The search covers 13 crystals of space group C2, with a target band gap of 2.510 eV and a tolerance of 0.100 eV. The band gap of one candidate at a time is calculated with PBE in VASP. Previously calculated values of mean nearest-neighbour distance are as follows.

```
candidate	mean nearest-neighbour distance (Å)
CsGeI2Br	3.1257
In4Ag3AuI4N4	2.3342
Sr5Zr3Si8	2.7083
Mg2SiSnP4	2.3833
Na6TaNbO16	1.7752
Zr2HfTiN4	2.2285
AlIn7As2P6	2.5363
Mg2SiSnAs4	2.4913
Al2B3P5	2.0693
K2Hg3Ge2S8	2.4138
Mg3ZnGe4O12	1.8220
Sb2AsPO8	1.7185
Mg2SiSnN4	1.9065
```

As a guide, earlier data on crystals of space group C2 show that the band gap is mostly smaller for those whose mean nearest-neighbour distance is larger.

1. The calculation for In4Ag3AuI4N4, chosen first, gives a band gap of 0.000 eV.
2. The result is too low. The next candidate, Na6TaNbO16, has a smaller mean nearest-neighbour distance (1.7752 Å) and gives 2.714 eV.
3. A linear estimate based on the last two results points to a mean nearest-neighbour distance of about 1.8172 Å, and Mg3ZnGe4O12, the nearest remaining candidate at 1.8220 Å, yields 2.253 eV.

Outcome of the screening: no match. Expected range of mean nearest-neighbour distance, from the results and the search rule: 1.7752 Å to 1.8220 Å. Untried candidates in that range: none. Closest computed value: 2.714 eV, for Na6TaNbO16.